**Biaxial strain in the (11-20) plane as a means to set the density of HgTe (P3_221)**

For HgTe (P3_221), the density is to reach 8.247 g/cm³, within 0.020 g/cm³. The biaxial strain in the (11-20) plane needed for this is found with optB88-vdW calculations in VASP. The available runs are limited to -2, -1, 0, +1 and +2 %.

The search starts at 0 %. This gives 8.467 g/cm³. The result so far is too high. Since stretching a crystal usually lowers its density, the next setting is +2 %. It gives 8.253 g/cm³. This meets the target of 8.247 g/cm³ within the tolerance. The search is complete.